**Adjusting uniaxial strain along z to reach a target pressure in GaAs (zinc blende)**

For GaAs (zinc blende), the uniaxial strain along z is sought at which the pressure equals -1.36 GPa to within 0.08 GPa. The pressure is calculated with r2SCAN using the unnamed plane-wave code. The accessible settings are limited to +0.5, +1, +1.5, +2, +2.5 and +3 %, and the answer is therefore confined to these values.

The series began at +0.5 %, with a result of -0.35 GPa.

It is known that stretching a crystal lowers the pressure in it. As the present value is too high, the search moved to +1.5 %, which gave -1.04 GPa.

A straight line through the last two runs reaches the target at about +1.96 %. The nearest available setting, +2 %, gave -1.37 GPa.

This result falls within the accepted tolerance around the target of -1.36 GPa. No further setting was tested.